## Volume per atom of Hf2NbMoN4 (P3m1) as a function of biaxial strain in the (0001) plane

Calculations with PET-OMat-S in UPET were used to find the biaxial strain in the (0001) plane that brings the volume per atom of Hf2NbMoN4 (P3m1) to 11.15 Å³ within 0.02 Å³. Within this data set, the setting takes the values -1.6, -0.8, 0, +0.8 and +1.6 % only.

The initial calculation at 0 % yields 11.38 Å³.

It is known that stretching a crystal usually gives it more volume. As the value so far is too high, the next run used -0.8 % and yielded 11.26 Å³.

A straight line through the last two runs reaches the target at about -1.53 %. The nearest available setting is -1.6 %, which gives 11.15 Å³.

With this result inside the tolerance, the search is complete. It required three runs.